Target: bulk modulus of 171.49 GPa, within 8.00 GPa, among 12 crystals of space group Pa-3. Method PET-OMAD-S, program UPET, one candidate per run.

The table below lists the volume per atom for each candidate, as obtained in earlier calculations.

| candidate | volume per atom (Å³) |
|---|---|
| NiP2 | 13.13 |
| OsS2 | 14.63 |
| GaAs | 20.89 |
| FeS2 | 12.59 |
| NiSe2 | 16.51 |
| SiAs2 | 18.27 |
| GeO2 | 8.71 |
| CdSe2 | 24.05 |
| PdSb2 | 22.53 |
| FeSe2 | 15.32 |
| SiO2 | 7.37 |
| PtBi2 | 25.27 |

The selection was guided by earlier results for crystals of space group Pa-3, according to which those with a larger volume per atom mostly have a lower bulk modulus.

FeSe2 is calculated first: 137.34 GPa. Too low. Next is NiP2, whose volume per atom is smaller (13.13 Å³). Result: 165.26 GPa. This matches the target within the tolerance, and the search ends with this crystal.